Here 8 crystals that contain gallium are searched for an electronic permittivity of 4.89, within 0.20, with one candidate at a time calculated by r2SCAN+D3(BJ) in the unnamed plane-wave code. The crystal structures had been relaxed with r2SCAN before these calculations.

For each candidate, earlier calculations give the minimum direct gap shown in the table.

| candidate | structure | minimum direct gap (eV) |
|---|---|---|
| GaAgSiSe4 | I-4 | 2.3 |
| TaNbGa2O8 | P2 | 3.9 |
| GaAuSiSe4 | I-4 | 1.6 |
| LiGaSiSe4 | I-4 | 3.2 |
| Al2GaInO6 | Cm | 3.2 |
| Al3GaO6 | R-3 | 5.8 |
| NbGa2SbO8 | Cm | 3.4 |
| GaCuSiSe4 | I-4 | 1.9 |

The choice is guided by earlier results for crystals that contain gallium: in these, a larger minimum direct gap mostly comes with a lower electronic permittivity.

1. The first candidate is Al3GaO6, and its electronic permittivity comes out as 3.16.
2. Next, because the value is too low, comes TaNbGa2O8, whose minimum direct gap of 3.9 eV is smaller. Its result is 4.83.

Since this is within the tolerance of the target value, this crystal is the one that was looked for, found after two runs.